### Which of the crystals of space group P-42m has the wanted elastic constant C13

This part records a search among 11 crystals of space group P-42m for an elastic constant C13 of 27.77 GPa, within 4.00 GPa. Each candidate was calculated on its own with MACE-MPA-0 in MACE 0.3.16. Earlier calculations give the mean nearest-neighbour distance for all candidates. I list them below.

| candidate | mean nearest-neighbour distance (Å) |
|---|---|
| Au8SO3 | 2.10 |
| Zr2HfTiSe8 | 2.60 |
| ScAl2GaN4 | 1.95 |
| Si6SnC | 2.15 |
| AlGaIn2P4 | 2.45 |
| AlGaB2N4 | 1.71 |
| ScIn6BN8 | 1.99 |
| AlGaIn2As4 | 2.55 |
| Ga2FeTe4 | 2.64 |
| AlGaB2As4 | 2.24 |
| Si6GeSn | 2.42 |

I chose candidates using a trend from earlier results for crystals of space group P-42m. Within this group, a larger mean nearest-neighbour distance is mostly accompanied by a lower elastic constant C13.

The search began with AlGaIn2P4, which gave an elastic constant C13 of 63.88 GPa. To bring the value down, I turned to a crystal with a larger mean nearest-neighbour distance. That was Ga2FeTe4, at 2.64 Å, which gave 27.00 GPa. That matches the target of 27.77 GPa within the tolerance, which makes this crystal the one sought. The search took two runs.